The question here is which of 10 films with (100) faces reaches an electron affinity of 6.46 eV, give or take 0.20 eV. We calculated the electron affinity one candidate at a time, using r2SCAN in VASP 6.6.1. The geometries were relaxed first, using PBEsol, and then kept fixed for these calculations. Here are the band gaps of all the candidates, as found in earlier calculations.

```
candidate         crystal structure                     film  band gap (eV)
HfO2(100)                  P4_2/nmc                    8.9 Å            3.8
IrSbTe(100)                  Pca2_1                   16.0 Å            0.4
Sc2GeS4(100)                  I-4m2                    7.8 Å            0.8
CdPbSe2(100)                 Pmn2_1                    6.1 Å            1.0
SnO2(100)                    rutile                   11.9 Å            2.1
Ag2GeS3(100)                 Cmc2_1                   11.7 Å            1.4
AlGaInN3(100)                  C2/m                   15.0 Å            0.2
Rb2CdCl4(100)                I4/mmm                    7.8 Å            3.8
Ga3In3SbAs5(100)                  –  12 Å, Sb at the surface            1.3
TeSe5(100)                       C2                   21.1 Å            0.6
```

Our choice was guided by earlier results for films with (100) faces, where those with a larger band gap mostly have a smaller electron affinity.

1. For Ag2GeS3(100), our first candidate, we get an electron affinity of 4.34 eV.
2. This is lower than we want, so we went to AlGaInN3(100), whose band gap of 0.2 eV is smaller. We get 6.50 eV.

This matches 6.46 eV within the tolerance, so the search is over.